This search goes through 10 crystals of space group Cc until one reaches a volume per atom of 15.86 Å³ within 0.70 Å³. Calculations use r2SCAN in the unnamed code, one candidate at a time.

The mean atomic mass of each candidate is already known:

| candidate | mean atomic mass (u) |
|---|---|
| Ca2MgN2 | 26.49 |
| GaIn2AsP2 | 72.71 |
| CdSnAsP | 84.25 |
| NaH3SeO5 | 18.50 |
| AgHgAsTe3 | 127.70 |
| Mg2CdS3 | 42.87 |
| TiSiN2O | 23.99 |
| In2Se3 | 93.31 |
| ZnSnAsP | 72.50 |
| HfSi2N4 | 41.53 |

Previous results for crystals of space group Cc show mean atomic mass and volume per atom rising together in most cases, with a higher mean atomic mass usually paired with a larger volume per atom. This guides the selection.

1. First, Mg2CdS3 is calculated, giving a volume per atom of 23.52 Å³.
2. Above the target, so the search turns to a lower mean atomic mass. TiSiN2O, at 23.99 u, yields 14.05 Å³.
3. Joining the last two results by a straight line gives a mean atomic mass of about 27.60 u. Ca2MgN2, with 26.49 u, is nearest among those left and yields 16.11 Å³.

This is the crystal the search was looking for.